Among 13 sheets that contain tellurium, we look for an electron affinity of 4.227 eV, within 0.030 eV. One candidate at a time, PBE+D3 calculations in GPAW give the electron affinity. All structures come from a prior relaxation with PBE+D3(BJ).

We start from the band gap of each candidate, which earlier calculations provide. These values appear in the table below.

```
candidate            form  band gap (eV)
BiSbTe3          3 layers          0.391
Bi3SbTe6         2 layers          0.561
BiSb3Te6         2 layers          0.418
BiSb3Te5Se       2 layers          0.355
Sb2Te3           3 layers          0.268
As2Te3           3 layers          0.477
BiSbTeSe2    single layer          0.958
Li2TeO3          2 layers          3.328
Sb4Te3Se3    single layer          0.375
In2Te5           2 layers          0.886
InTe         single layer          1.616
CuTe2Cl      single layer          0.689
Bi2Sb2Te5Se  single layer          0.812
```

The choice of candidates follows earlier results for sheets that contain tellurium, in which those with a larger band gap mostly show a smaller electron affinity.

For Sb4Te3Se3, the first candidate, we get 4.410 eV.

Since the value is too high, we try Bi3SbTe6, which has a larger band gap (0.561 eV). It gives 4.155 eV.

A straight line through the last two results puts the target at a band gap of about 0.508 eV. Of the crystals left, As2Te3 comes nearest, with 0.477 eV. It gives 4.235 eV.

This crystal matches the target of 4.227 eV, and the search ends.